There are 12 films that contain germanium to choose from, and the target is an ionisation energy of 7.079 eV, within 0.090 eV. Each candidate gets its own HSE06 calculation in VASP. Structural relaxation was done beforehand, with PBEsol.

The table below lists the band gap of each candidate, taken from earlier calculations.

| candidate | crystal structure | film | band gap (eV) |
|---|---|---|---|
| SiGe(11-20) | P3m1 | 3.9 Å, H-capped | 2.883 |
| Ge3TeSeS(11-20) | P3m1 | 7.9 Å | 1.110 |
| SiGeSn(001) | C2/m | 10.6 Å, H-capped | 1.552 |
| Cs2GeCl6(111) | Fm-3m | 17.7 Å | 3.634 |
| Ge15Sb2N18(0001) | – | 8 Å, Sb at the surface | 1.340 |
| GeS(11-20) | R3m | 22.6 Å | 0.911 |
| Ge3Br(111) | – | 10 Å, H-capped, Br at the surface | 0.961 |
| GeSn4Te2S3(010) | R3m | 8.3 Å | 1.234 |
| Sc2GeTe3Se(010) | Imm2 | 8.7 Å | 0.871 |
| Ge3Sn2Te3Se2(010) | Cm | 8.3 Å | 0.999 |
| GeSn(110) | zinc blende | 10.8 Å, H-capped | 1.179 |
| SiGe5C6(10-10) | P31m | 4.8 Å | 0.593 |

Guided by earlier results for films that contain germanium, the search relies on the finding that those with a larger band gap mostly show a higher ionisation energy.

The search starts with GeS(11-20), which gives 4.838 eV.

Below the target, then. Next in line is SiGe(11-20), chosen for its larger band gap of 2.883 eV, and it gives 5.459 eV.

To bring the value up, a crystal with a larger band gap is chosen: Cs2GeCl6(111), at 3.634 eV. It gives 7.538 eV.

After three runs, the search ends without a match. Judging by the results so far and the rule that steered the search, the crystal being sought should have a band gap between 2.883 eV and 3.634 eV, yet none of the untried candidates falls in that range. The nearest result came from Cs2GeCl6(111), at 7.538 eV.